**Finding the share of Sc replaced by Y that gives Sc2InN3 (P4/mmm) the wanted density**

For Sc2InN3 (P4/mmm), we search for the share of Sc replaced by Y that gives a density of 6.330 g/cm³ within 0.040 g/cm³, calculating each setting with MACE-MPA-0+D3(BJ) in MACE. Keep in mind that calculations are available only at 0, 12.5, 62.5, 87.5 and 100 %, so the answer has to be one of these settings.

We start at 0 % and obtain 5.833 g/cm³. A value that is too low at an extreme setting leaves only one direction open. Accordingly, 62.5 % was examined next, and it gave 6.353 g/cm³. The target is met within the tolerance, and the search is complete. An interpolation between the calculated points puts the exact value of 6.330 g/cm³ at roughly 59.7 %.